In this search, the setting that changes is the biaxial strain in the (100) plane, and the goal is a volume per atom of 14.02 Å³ for Ba2ZrTiO6 (P4/mmm), within 0.01 Å³. All runs use PET-MAD-S 1.6 in UPET. Only the following settings can be computed: -0.5, 0, +0.5 and +1 %.

Starting at 0 %, the calculation returns 13.82 Å³. It is known that stretching a crystal usually gives it more volume. Because the result obtained so far is too low, the next run uses +0.5 %, and it yields 13.92 Å³. A linear estimate from the last two runs puts the target near +1.00 %. The nearest setting we can use is +1 %, and it yields 14.02 Å³. The value now falls within the accepted range around the target, so the search is complete after three runs.